Calculations with PET-OMat-S in UPET 0.3.1 are used to find the biaxial strain in the (010) plane that brings the mean nearest-neighbour distance of TiNiPt2Si4 (Pm) to 2.4289 Å, within 0.0004 Å. Calculations are available only at the following settings: 0, +0.8, +1.6 and +2.4 %.

The search begins at 0 %, with a result of 2.4267 Å. The value so far is too low. Since stretching a crystal usually moves its atoms apart, the next run uses +1.6 %, which gives 2.4329 Å. A straight line through the last two runs reaches the target at about +0.57 %. The nearest available setting, +0.8 %, gives 2.4292 Å. The target of 2.4289 Å is thus met within the tolerance, and the search stops here.

The following table gives every run in order of execution.

```
strain (%)  mean nearest-neighbour distance (Å)
0                                        2.4267
1.6                                      2.4329
0.8                                      2.4292
```